**Searching crystals that contain oxygen for a given volume per atom**

Among 10 crystals that contain oxygen, we seek a volume per atom of 17.1 Å³, allowing a deviation of 0.4 Å³. Calculations with PBEsol in VASP 6.6.1 proceed one candidate at a time. For every candidate the mean atomic mass is already known. The table gives it.

```
candidate,structure,mean atomic mass (u)
BaTiO3,Amm2,46.6
CaO,I4_1md,28.0
AlBO3,R-3c,17.2
HfO2,I-42d,70.2
YbO,zinc blende,94.5
BiO,R3m,112.5
HfSiO4,P-4m2,45.1
AgO,Cccm,61.9
SnO,Cmcm,67.4
BaO2,I4/mmm,56.4
```

Within crystals that contain oxygen, a crystal with a higher mean atomic mass mostly also has a larger volume per atom, according to earlier results. The choice of the next candidate rests on this.

The search starts with BiO. Its volume per atom is 20.9 Å³. Too high a value calls for a lower mean atomic mass. With 94.5 u, YbO fits, and its calculation yields 17.0 Å³. This is the crystal the search looks for, and the search ends after two runs.